To find which of 12 crystals of space group Cm reaches a minimum direct gap of 2.152 eV (within 0.200 eV), I calculated candidates one after the other using MS2 in GPAW 26.7.0. For the geometries, I used structures relaxed with PBEsol. Here are the known values of the mean atomic mass for all the candidates.

```
candidate   mean atomic mass (u)
Sc2HfSiO7                     37
InAlN2                        42
AlGa2P3                       43
AlGaO3                        29
AlSbN2                        44
AlGa2As3                      65
Sc2SiGeO7                     28
Zn2SeS                        60
GaIn3As2P2                    78
Ge3SnTe4                     106
Y2SiGeO7                      36
AlGa2N3                       35
```

Among crystals of space group Cm, a higher mean atomic mass has mostly gone with a smaller minimum direct gap in earlier results. That steered which candidate I picked next. The first candidate was Ge3SnTe4, and its minimum direct gap came out as 0.248 eV. Since the result was too low, I moved to a crystal with a lower mean atomic mass, GaIn3As2P2 (78 u), and got 0.601 eV. The value was below the target. Going to a lower mean atomic mass meant Zn2SeS, at 60 u, which gave 2.063 eV. This one fits, and the search ended after three runs.